Using VASP 6.6.1 with PBE, candidates among 11 crystals that contain tellurium are calculated one by one until one has a density of 4.44 g/cm³, within 0.20 g/cm³.

Candidates with their known mean atomic mass:

```
candidate  structure  mean atomic mass (u)
ZnCd3Te2        R-3m                   110
GaSbTe2S        P3m1                    96
PtTe2      CdI2 type                   150
Mg2CdTe3          P1                    91
BeTe6          P-4m2                   111
TaBiTe4         Cmmm                   150
ZnCd2Te2S       Pmm2                    96
Be3Te4        P6_3/m                    77
Cd4Te          Im-3m                   115
Mo5Te          F-43m                   101
BeTe        I4_1/amd                    68
```

Earlier results for crystals that contain tellurium show that those with a higher mean atomic mass mostly have a higher density. This guides the choice. First candidate: ZnCd2Te2S, with a density of 5.91 g/cm³. To bring the value down, Be3Te4 is chosen (mean atomic mass 77 u, lower). Result: 4.58 g/cm³. This is the crystal that was looked for, so the search stops here.